We have 9 single layers. We look for one with an ionisation energy of 5.6 eV, within 0.1 eV. Each candidate is calculated separately with r2SCAN+D3(BJ), using VASP 6.6.1. All structures were first relaxed. This was done with PBE+D3(BJ). Each candidate's band gap is known from earlier calculations and is shown in the table.

| candidate | band gap (eV) |
|---|---|
| Ge2AsP | 1.86 |
| Bi2Te3 | 1.37 |
| Bi2TeSe2 | 1.53 |
| MgBr2 | 5.75 |
| AsP | 0.83 |
| As2Te3 | 0.80 |
| LaBiS2O | 1.13 |
| MgI2 | 4.24 |
| MgCl2 | 7.02 |

Earlier results for single layers show that those with a larger band gap mostly have a higher ionisation energy. We use this to choose the next candidate. For LaBiS2O, the first candidate, we get 5.3 eV. The value falls short of the target. Next is Bi2TeSe2, with a larger band gap, namely 1.53 eV. The calculation gives 6.2 eV. The last two results define a straight line. On it, the target falls at a band gap of about 1.26 eV. Bi2Te3 comes closest, with 1.37 eV, and gives 5.6 eV. So this is the crystal we wanted. The search took three runs.